The task is to find the share of Ge replaced by Si at which NbCoGe (half-Heusler) has a transverse speed of sound of 3.888 km/s, within 0.030 km/s, using r2SCAN in VASP. Calculations are available only at 0, 25, 50, 75 and 100 %.

The search starts at 0 %, which gives 3.642 km/s. Too low at the end of the range: the first run leaves only one side to search. Running 25 % next gives 3.764 km/s. A linear estimate from the last two runs puts the target near 50 %. The closest available setting is 50 %, which gives 3.890 km/s. That lies close enough to the target of 3.888 km/s, and the search stops here.